## Search over thickness of a film with (110) faces for a target electron affinity of CsCl (CsCl type)

The question was at which thickness of a film with (110) faces the electron affinity of CsCl (CsCl type) reached 0.743 eV, within 0.003 eV. I answered it with calculations using HSE06@PBE in GPAW 26.7.0. The crystal structures had been relaxed with PBEsol before these calculations. The calculations could only be run at 5.7, 11.5, 17.2 and 23 Å.

I started at 5.7 Å, which gave 0.864 eV. The result from the first run, made at an end setting, was too high. Because no setting existed past that end, the search could only continue in one direction, and 11.5 Å gave 0.777 eV.

The last step had gone the right way but not far enough, so the next run was at 17.2 Å, further on. It gave 0.750 eV. Right direction, not far enough. The next run, further along at 23 Å, gave 0.743 eV. That was within the tolerance of the target, so the search stopped there.

For reference, these were all the runs, in the order they were done:

```
thickness (Å)  electron affinity (eV)
5.7                             0.864
11.5                            0.777
17.2                            0.750
23                              0.743
```